### Screening crystals of space group P-3m1 for a given formation energy

Among 11 crystals of space group P-3m1, which one comes to a formation energy of -2.87 eV/atom, within 0.07 eV/atom? To find out, PBEsol calculations are run in Quantum ESPRESSO 7.5, one crystal at a time.

The table below collects the mean nearest-neighbour distance for every candidate, as found in earlier calculations.

```
candidate	mean nearest-neighbour distance (Å)
HgPd2Te3	2.673
BaSr2V3O9	2.075
NiRu	2.490
Ti3CN2	2.109
TiAl2Co3	2.469
Al3Co2Rh	2.456
Ca3Tl2Cd	3.268
InCu2Ag	2.679
Zr2HfCN2	2.260
ZrHf2WN4	2.241
Sc2Ga3InN6	2.170
```

The choice is guided by a trend seen earlier for crystals of space group P-3m1. Those with a larger mean nearest-neighbour distance mostly show a higher formation energy.

The search begins with Zr2HfCN2, whose formation energy is -1.66 eV/atom.

That is above the target, so the next candidate has a smaller mean nearest-neighbour distance: BaSr2V3O9, at 2.075 Å. It gives -2.85 eV/atom.

This crystal is the one that was looked for, so the search stops here.